**Search for the biaxial strain in the (10-10) plane at which MgTe (wurtzite) reaches a set mean nearest-neighbour distance**

At which biaxial strain in the (10-10) plane does the mean nearest-neighbour distance of MgTe (wurtzite) come to 2.761 Å, within 0.001 Å? I settle this with PET-OMAD-S+D3(BJ) calculations in UPET. The protocol allows runs at 0, +1.5, +3 and +4.5 % and at no other settings.

At 0 %, the first calculation yields 2.749 Å.

The result so far is too low. Since stretching a crystal usually moves its atoms apart, I move to +1.5 %, which gives 2.755 Å.

I estimate the target at about +3.0 % with a straight line through the previous two runs. Running at +3 %, the nearest setting, I obtain 2.761 Å.

That meets the target of 2.761 Å within the tolerance, and the search ends after three runs.